## Screening crystals that contain potassium for a chosen formation energy

In this example we search 10 crystals that contain potassium for a formation energy of −1.65 eV/atom, allowing 0.09 eV/atom, and we calculate the formation energy of one candidate at a time with r2SCAN in the unnamed plane-wave code.

Each candidate's mean nearest-neighbour distance is already available from earlier calculations, and the table below sets these values out.

```
candidate           mean nearest-neighbour distance (Å)
K2TiWO6 (Amm2)                                    1.982
KLaTiO4 (P4/nmm)                                  2.119
K3As5O9 (P31m)                                    1.905
K4Na4ICl3O2 (Amm2)                                2.468
KFeBr4 (P4/mmm)                                   2.748
KNa2SbS4 (I-42m)                                  2.602
K2ZnPbAs2 (P-6m2)                                 2.988
KLaSn2Se6 (P4/mmm)                                2.845
K4Na4I3ClO2 (Amm2)                                2.559
KLaH2 (P-3m1)                                     2.659
```

Within crystals that contain potassium, earlier results show that a higher formation energy is mostly found together with a larger mean nearest-neighbour distance, and we let this guide the choice. We start with K4Na4I3ClO2, whose formation energy comes out as −1.53 eV/atom. This is too high, so a crystal with a smaller mean nearest-neighbour distance is chosen next: K4Na4ICl3O2, with a mean nearest-neighbour distance of 2.468 Å. It gives −1.62 eV/atom. That falls within the tolerance, so the search ends here with this crystal after two runs.